Here the question is which of 8 crystals of three elements gives a density of 2.49 g/cm³. A deviation of 0.06 g/cm³ is allowed. The density is calculated candidate by candidate, using revPBE+D3 in SIESTA 5.4.2.

For each candidate, the mean atomic mass is known in advance. It is shown below.

```json
[
  {"candidate": "Ga4SbP3 (P-43m)", "mean atomic mass (u)": 61.70},
  {"candidate": "Zn3CdTe4 (Pm)", "mean atomic mass (u)": 102.37},
  {"candidate": "Zn2CdTe3 (C222_1)", "mean atomic mass (u)": 104.33},
  {"candidate": "BiSb3Te6 (R3m)", "mean atomic mass (u)": 133.99},
  {"candidate": "AlGa3O6 (Cm)", "mean atomic mass (u)": 33.21},
  {"candidate": "AlB3N4 (Imm2)", "mean atomic mass (u)": 14.43},
  {"candidate": "MgHgI4 (P2_1/m)", "mean atomic mass (u)": 122.08},
  {"candidate": "CsSbF6 (R-3)", "mean atomic mass (u)": 46.08}
]
```

For crystals of three elements, earlier results link two properties. When the mean atomic mass is higher, the density is mostly higher. The search follows this trend.

First comes BiSb3Te6. Its result is 6.62 g/cm³.

That is too high. So the next crystal should have a lower mean atomic mass. The choice is AlB3N4, with a mean atomic mass of 14.43 u. It gives 2.51 g/cm³.

The search ends here. This crystal is the one sought.